### Finding the biaxial strain in its plane that gives WMoSe4 (single layer) a target minimum direct gap

This workflow looks for the biaxial strain in its plane that brings the minimum direct gap of WMoSe4 (single layer) to 1.21 eV, with a tolerance of 0.02 eV. The calculations use LDA in VASP. Only the settings 0, +1.5, +3 and +4.5 % can be computed.

The first run, at 0 %, gives 1.58 eV. The first run used the setting at one end of the available range, and its result was too high. Only settings on one side of it remain, so the next run uses +3 %, which gives 1.35 eV. A linear estimate from the last two results places the target near +4.8 %. The next run is therefore at +4.5 %, the closest setting available, and it gives 1.21 eV. This result is within the tolerance, so the search ends here.